The question is at which biaxial strain in the (100) plane the volume per atom of Mg4Pb4SeS7 (Cm) reaches 26.752 Å³, within 0.030 Å³. We answer it with PBEsol calculations in VASP. Only the settings -1, -0.5, 0, +0.5 and +1 % can be used here, so any value in between has to be judged from these runs.

The first run, at 0 %, gives 26.867 Å³.

At this point the result is too high. It is known that stretching a crystal usually gives it more volume. Following that, the next run uses -1 %, and the value there is 26.599 Å³.

Drawing a straight line through the last two results, the target falls at about -0.43 %. The nearest setting we can use is -0.5 %. It gives 26.734 Å³.

That result is close enough to the target, and the search ends.